The lattice parameter a of Co (fcc) as a function of share of Co replaced by Hf

We look for the share of Co replaced by Hf at which the lattice parameter a of Co (fcc) reaches 3.5456 Å, within 0.0100 Å, using PBEsol in the unnamed code. We can run at 0, 3.7, 6.25 and 12.5 % only.

The first run, at 0 %, gives 3.4663 Å. Starting from an extreme setting left just one direction open once the first value proved too low. Next in line is 3.7 %, which yields 3.5004 Å. Drawing a straight line through the last two points puts the target near 8.6 %. We run the closest available setting, 6.25 %, and get 3.5260 Å. That moved toward the target without reaching it. Further on, 12.5 % gives 3.5776 Å. Neither 6.25 % nor 12.5 %, which are neighbours among the available settings, gives a result within the tolerance, although 3.5456 Å lies between the two. Of these, 6.25 % is closer, with 3.5260 Å. A linear estimate places the target near 8.6 %.

Each of the runs just described is listed below, in the order in which it was made.

```
share replaced (%)   a (Å)
0                   3.4663
3.7                 3.5004
6.25                3.5260
12.5                3.5776
```